# Setting the strain normal to the plane of Si5Ge3Sn2 (R3m) by biaxial strain in the (0001) plane

At what biaxial strain in the (0001) plane does the strain normal to the plane of Si5Ge3Sn2 (R3m) reach 0.64 %, within 0.06 %? Calculations with PBE in VASP answer this. The available settings are -1.5, -0.75, +0.75 and +1.5 %. No others can be computed.

Start at +1.5 %. This gives −0.56 %.

Current value: too low. Because a crystal that is stretched in a plane usually gets thinner across it, we move to +0.75 %. Result: −0.28 %.

A straight line through the last two runs reaches the target near −1.71 %. The nearest available setting is −1.5 %, which gives 0.62 %.

Close enough to the target of 0.64 %. The search ends after three runs.